Among 16 films that contain vanadium, which one has an electron affinity of 4.988 eV, to within 0.100 eV? Each candidate is calculated in turn with PBEsol, using the unnamed plane-wave code.

Earlier calculations give the mean nearest-neighbour distance of each candidate, as listed in the table below.

| candidate | crystal structure | film | mean nearest-neighbour distance (Å) |
|---|---|---|---|
| MgVO3(010) | Cmcm | 10.1 Å | 1.82 |
| Li2VO2F(110) | C2/m | 7.9 Å | 1.91 |
| VTl2CS(11-20) | P-6m2 | 3.5 Å | 2.28 |
| HfVO4(001) | P2_1/c | 5.1 Å | 1.82 |
| Ca2VN3(001) | C2/c | 17.2 Å | 1.97 |
| VTlO3(010) | Pbcm | 5.5 Å | 1.85 |
| CsVBr3(11-20) | P6_3/mmc | 7.5 Å | 2.77 |
| Mg2V2O7(110) | C2/m | 10.1 Å | 1.77 |
| VSbO4(100) | I-4m2 | 3.9 Å | 1.80 |
| Na3VO4(100) | I-42m | 12.5 Å | 1.91 |
| NbVO4(010) | P2_1/c | 4.7 Å | 1.85 |
| ScVO4(001) | I4_1/a | 5.3 Å | 1.77 |
| V2O5(100) | Pmmn | 5.3 Å | 1.67 |
| V2CuO6(100) | P-1 | 6.9 Å | 1.71 |
| BiVO4(100) | I4_1/amd | 11.0 Å | 1.81 |
| YVO4(101) | I4_1/a | 4.6 Å | 1.79 |

To guide the choice, we rely on earlier results for films that contain vanadium: where the mean nearest-neighbour distance is larger, the electron affinity is mostly smaller.

Our first candidate, V2CuO6(100), gives 6.263 eV. The value lies above the target, and the next choice is therefore Ca2VN3(001), with a larger mean nearest-neighbour distance of 1.97 Å. Its result is 2.977 eV. A linear estimate from the last two results suggests a mean nearest-neighbour distance of about 1.81 Å. Among those left, BiVO4(100) is nearest, with 1.81 Å. Its result is 4.966 eV. That is within the tolerance, so the search ends here after three runs.